For Al3GaInAs5 (R3m), the biaxial strain in the (0001) plane is varied until the minimum direct gap is within 0.01 eV of 1.00 eV. All runs use HSEsol in the unnamed code. Before the property calculations, each structure was relaxed with PBE. No runs are provided outside the set -0.75, 0, +0.75 and +1.5 %.

A first calculation at 0 % gives 1.04 eV. Since the result exceeds the target and one run cannot show the trend, +1.5 % is tried next. Result: 0.94 eV. A linear estimate based on the last two runs gives +0.60 %. The closest available setting is +0.75 %. It yields 0.99 eV. That lies within the tolerance, so no further runs are made.